Minimum direct gap of ZnTe (zinc blende) as a function of shear strain between [110] and [001]

The minimum direct gap of ZnTe (zinc blende) depends on the shear strain between [110] and [001]. The setting at which it reaches 1.225 eV, within 0.006 eV, is located here by calculations with PBEsol in Quantum ESPRESSO. Only the settings 0, +1.12, +2.25 and +3.38 % are accessible to calculation.

A first calculation at 0 % yields 1.259 eV. A value that is too high at the extreme setting used first confines the search to one side. Accordingly, the next run is made at +1.12 % and gives 1.222 eV. This value lies within the tolerance, so no further runs are needed. Interpolated between the runs, the exact target of 1.225 eV lies at approximately +1.03 %.